Biaxial strain in the (100) plane needed for a chosen band gap in Mg3HgO4 (Cmmm)

This search finds the biaxial strain in the (100) plane for which the band gap of Mg3HgO4 (Cmmm) equals 0.64 eV within 0.01 eV. Calculations: AM05, ABINIT 10.8.3. The structures were relaxed beforehand with PBE. We can only run the calculations at -2.25, -1.5, -0.75 and 0 %.

Starting at -2.25 % yields 0.87 eV. After a first run at the end of the range that came out too high, only one direction is left. -0.75 % gives 0.71 eV. A straight line through the last two runs reaches the target near -0.09 %. The closest available setting is 0 %, which gives 0.64 eV. The result meets the tolerance. We stop here.

The runs appear below in the order in which they were done.

<table>
<tr><th>strain (%)</th><th>band gap (eV)</th></tr>
<tr><td>-2.25</td><td>0.87</td></tr>
<tr><td>-0.75</td><td>0.71</td></tr>
<tr><td>0</td><td>0.64</td></tr>
</table>